Which of 9 films with (111) faces has a surface energy of 0.316 J/m², within 0.060 J/m²? To find out, the surface energy is calculated for one candidate at a time with PBE in Quantum ESPRESSO. Each candidate's mean nearest-neighbour distance is available from earlier calculations, and the table that follows sets these values side by side.

```
candidate   crystal structure    film  mean nearest-neighbour distance (Å)
Ag3Au(111)         Cu3Au type   4.8 Å                               2.9297
La3Ga(111)         Cu3Au type  11.4 Å                               3.2599
HfRh3(111)         Cu3Au type   9.1 Å                               2.7058
BaF2(111)            fluorite  18.0 Å                               2.6912
Cu2O(111)               Pn-3m   5.0 Å                               1.8481
Sn(111)                   fcc   5.6 Å                               3.2404
MnZn3(111)         Cu3Au type   4.4 Å                               2.5980
Ni3Pd(111)         Cu3Au type   6.3 Å                               2.5174
In(111)                   bcc   6.6 Å                               3.2094
```

Earlier results for films with (111) faces show that those with a larger mean nearest-neighbour distance mostly have a lower surface energy. This trend guides the choice of which candidate to try next. The first candidate is Ag3Au(111), and its surface energy comes out as 0.736 J/m². Since the value lies above the target, we turn to a crystal with a larger mean nearest-neighbour distance, namely In(111) with 3.2094 Å, and obtain 0.338 J/m². This crystal is therefore the one the search was looking for.